Biaxial strain in the (010) plane needed for a given volume per atom in PtIrGe2 (Pmc2_1)

Target: a volume per atom of 16.46 Å³ ± 0.03 Å³ for PtIrGe2 (Pmc2_1). Setting varied: biaxial strain in the (010) plane. Method: PBE, run in SIESTA. The accessible settings are limited to -3.6, -2.4, -1.2 and 0 %.

At -3.6 % the first run gives 16.02 Å³. -2.4 % is chosen next, because the value is too low and stretching a crystal usually gives it more volume. It gives 16.19 Å³. The last two runs give a linear estimate of about -0.5 %. At 0 %, the nearest available setting, the result is 16.54 Å³. The target lies between the results at -2.4 % and 0 %, so the next run is at -1.2 %. It gives 16.37 Å³. Result: no setting qualifies. The neighbours -1.2 % and 0 % bracket 16.46 Å³ without reaching the tolerance. 0 % is nearer, with 16.54 Å³. On a straight line between them, 16.46 Å³ is reached at about -0.6 %.